### The density of states near the Fermi level across crystals of space group Pnnm: locating a target value

Objective: one of 8 crystals of space group Pnnm with a density of states near the Fermi level of 0.73 states/eV per atom, to within 0.02 states/eV per atom. Method: r2SCAN in GPAW 26.7.0, one candidate per run.

The mean atomic mass of each candidate is known beforehand and listed below.

| candidate | mean atomic mass (u) |
|---|---|
| PtGe2 | 113.45 |
| MgSi2B2 | 20.42 |
| Co2C | 43.29 |
| WSb2 | 142.45 |
| CrB4 | 19.05 |
| NiSb2 | 100.74 |
| W2C | 126.56 |
| CuAuSn2 | 124.48 |

Previous results for crystals of space group Pnnm establish a tendency for the density of states near the Fermi level to be higher where the mean atomic mass is higher. The search makes use of this. The search starts with W2C: 0.48 states/eV per atom. The value falls short of the target. WSb2, whose mean atomic mass is higher at 142.45 u, is calculated next. It gives 0.74 states/eV per atom. This is the crystal that was sought, and the search ends.